The formation energy of 10 crystals that contain magnesium is computed candidate by candidate at the PBEsol level in VASP until a value of -2.96 eV/atom within 0.10 eV/atom is obtained. For each candidate, the volume per atom obtained in earlier calculations is summarised in the table below.

| candidate | volume per atom (Å³) |
|---|---|
| Cs2Mg2SbP (P4mm) | 31.662 |
| Mg2GeSnO6 (Pm) | 11.343 |
| MgSnP2 (I-42d) | 24.809 |
| Mg7Zn2CdSe4S6 (P1) | 23.327 |
| CaMgSi2P4 (I-4) | 20.537 |
| MgIn2GeO6 (R3) | 11.059 |
| MgTlBi (P4/nmm) | 29.536 |
| LaMgBN (P4/nmm) | 15.402 |
| Mg4Ta2O9 (P3c1) | 10.778 |
| MgTiO3 (C2/m) | 10.409 |

For crystals that contain magnesium, it is known from earlier results that the formation energy is mostly higher where the volume per atom is larger. This relation is applied when candidates are chosen.

MgTlBi is calculated first and gives -0.17 eV/atom. A smaller volume per atom is sought next because the value is too high, and MgTiO3, with a volume per atom of 10.409 Å³, gives -3.02 eV/atom. This crystal is therefore the one sought, and the search was ended after two runs.